Which of 15 crystals that contain tantalum has a volume per atom of 19.358 Å³, within 0.300 Å³? We calculate the volume per atom one candidate at a time with rev-vdW-DF2 in VASP.

The candidates and their known mean atomic mass are listed below.

| candidate | structure | mean atomic mass (u) |
|---|---|---|
| ZrTaTe2Se2 | P-6m2 | 114.2 |
| TiTaS4 | P-3m1 | 59.5 |
| Ti2TaReS8 | P2/m | 59.9 |
| TaMo3S8 | P-6m2 | 60.4 |
| Ta2PdSe6 | C2/m | 104.7 |
| TaMo3Se8 | P-6m2 | 91.7 |
| TaNbS4 | P-6m2 | 67.0 |
| TaMoTeSe3 | P3m1 | 106.9 |
| TaMoSe3S | P3m1 | 91.0 |
| TaTeS | P-6m2 | 113.5 |
| Ta2Mo2Se7S | P3m1 | 94.9 |
| Ta3MoTe8 | P-6m2 | 138.3 |
| TaMo3Te8 | P-6m2 | 124.1 |
| TaNbS4 | Pc | 67.0 |
| TiTaCN | R3m | 63.7 |

Previous results for crystals that contain tantalum suggest that their volume per atom mostly rises with the mean atomic mass, being larger where the mean atomic mass is higher. This relation guided which candidates were tried.

The first candidate is TaMoSe3S, whose volume per atom comes out as 20.585 Å³. The result is above the target, so TaNbS4 (P-6m2), with a lower mean atomic mass of 67.0 u, is calculated next and gives 19.442 Å³. Its value matches the target of 19.358 Å³ within the tolerance, so this crystal is the one the search was looking for.